### Crystals of space group I-4m2: screening for a target band gap

Among 10 crystals of space group I-4m2, a crystal with a band gap of 0.293 eV is sought, within a tolerance of 0.040 eV. Each candidate is calculated in turn, with PBE in FLEUR MaX-R8.1. The crystal structures were relaxed beforehand with PBEsol. The following table gives the known mean atomic mass of each candidate.

```
candidate  mean atomic mass (u)
In5SbAs4                   99.6
Ga2InB2P5                  43.1
In2BP3                     55.6
Ti2CO2                     27.9
CuAg2Sn                    99.5
SrZnCuGe2                  72.4
Ni2AuPd                   105.2
Al2GaAsP2                  43.4
Al3As2N                    40.8
MgHg2Te3                  134.7
```

For crystals of space group I-4m2, previous results indicate that the band gap is mostly smaller when the mean atomic mass is higher. This is used to order the candidates. Starting with In5SbAs4, the result was 0.000 eV. As the value is too low, the search moved to a lower mean atomic mass, choosing SrZnCuGe2 (72.4 u). The calculation gave 0.000 eV. Too low. Following the rule of thumb, In2BP3 was chosen next for its lower mean atomic mass of 55.6 u, and it gave 0.267 eV. The result matches the target of 0.293 eV, so this is the crystal that was looked for. The search took three runs.